## Looking through crystals that contain arsenic for a target value of minimum direct gap

Target: a minimum direct gap of 1.03 eV, within 0.10 eV, for one of 15 crystals that contain arsenic. Calculations are done one at a time with PBE in VASP. The crystal structures were relaxed beforehand with PBEsol. Already available for all candidates is the mean atomic mass:

| candidate | structure | mean atomic mass (u) |
|---|---|---|
| AuAsO2 | R-3m | 76.0 |
| Ga3As2P | Imm2 | 65.0 |
| ScAs | zinc blende | 59.9 |
| BaCaMg4As4 | P2/m | 57.4 |
| AlGa2Sb2As | Imm2 | 80.8 |
| Mg2As2O7 | C2/m | 28.2 |
| As2O3 | Pccn | 39.6 |
| AlGa6As4P3 | R3m | 59.9 |
| Li2BiAsO6 | R3 | 39.4 |
| Al3AsP2 | P3m1 | 36.3 |
| AlGa2As3 | Imm2 | 65.2 |
| Al2Ga2As3P | Cm | 56.1 |
| Ga6AsP5 | P3m1 | 54.0 |
| Ba3B2As4 | P2_12_12_1 | 81.5 |
| LiAsF6 | R-3 | 24.5 |

Among crystals that contain arsenic, a higher mean atomic mass mostly goes with a smaller minimum direct gap, according to earlier results. The choice follows this.

Starting with AlGa2Sb2As, the minimum direct gap comes out at 0.24 eV.

The result lies below the target. The next candidate therefore has a lower mean atomic mass: AlGa2As3, at 65.2 u, which gives 0.88 eV.

To bring the value up, Ga3As2P is chosen (mean atomic mass 65.0 u, lower). Result: 0.91 eV.

The result is below target. Next comes AlGa6As4P3, whose mean atomic mass is lower at 59.9 u, and it gives 0.99 eV.

It meets the target of 1.03 eV. This is the crystal sought.